### The density of states near the Fermi level of WSi2 (I4/mmm) as a function of thickness of a film with (110) faces

Using PBEsol in CP2K, I searched for the thickness of a film with (110) faces that brings the density of states near the Fermi level of WSi2 (I4/mmm) to 0.465 states/eV per atom, within 0.004 states/eV per atom. Runs can be done at 4.6, 6.8, 9.1 and 11.4 Å and at no other setting.

I began with a run at 9.1 Å and got 0.473 states/eV per atom. The result lies above the target, but one run says nothing about the direction, so I added a run at 6.8 Å. That gave 0.691 states/eV per atom. Wrong direction. On the other side, at 11.4 Å, I got 0.464 states/eV per atom. Since this lies within the tolerance, no further runs were needed. The search took three runs in total.